Among 13 crystals of two elements, one with a minimum direct gap of 1.8 eV within 0.2 eV is sought. Candidates are calculated one after another using optB88-vdW in CP2K 2026.2. The geometries used here come from an earlier relaxation with r2SCAN+D3(BJ). The table below lists the candidates together with their known mean atomic mass.

<table>
<tr><th>candidate</th><th>mean atomic mass (u)</th></tr>
<tr><td>ZrSe2 (R-3m)</td><td>83.06</td></tr>
<tr><td>InSe (R3m)</td><td>96.90</td></tr>
<tr><td>NbF5 (I4/m)</td><td>31.32</td></tr>
<tr><td>CrO3 (Ama2)</td><td>25.00</td></tr>
<tr><td>BiI (C2/m)</td><td>167.94</td></tr>
<tr><td>ZrSe3 (P2_1/m)</td><td>82.03</td></tr>
<tr><td>HfS2 (CdI2 type)</td><td>80.87</td></tr>
<tr><td>SiP (Cmc2_1)</td><td>29.53</td></tr>
<tr><td>ZrS2 (R-3m)</td><td>51.78</td></tr>
<tr><td>WSe3 (P4/mbm)</td><td>105.19</td></tr>
<tr><td>NbBr5 (I4/m)</td><td>82.07</td></tr>
<tr><td>InSe (P-6m2)</td><td>96.90</td></tr>
<tr><td>ZrO2 (R-3m)</td><td>41.07</td></tr>
</table>

Earlier results for crystals of two elements show that those with a higher mean atomic mass mostly have a smaller minimum direct gap. This trend guides the choice of candidates.

For the first candidate, BiI, the calculation gives 0.7 eV. As the result falls short of the target, the next candidate has a lower mean atomic mass. This is WSe3, at 105.19 u, which gives 0.6 eV. Against the expected trend, WSe3 gives a result further from the target. The mean atomic mass is evidently not the only factor, and the search goes on. A result below the target calls for a crystal with a lower mean atomic mass. The next candidate, HfS2 (80.87 u), gives 1.9 eV. This crystal thus meets the target of 1.8 eV within the tolerance and ends the search after three runs.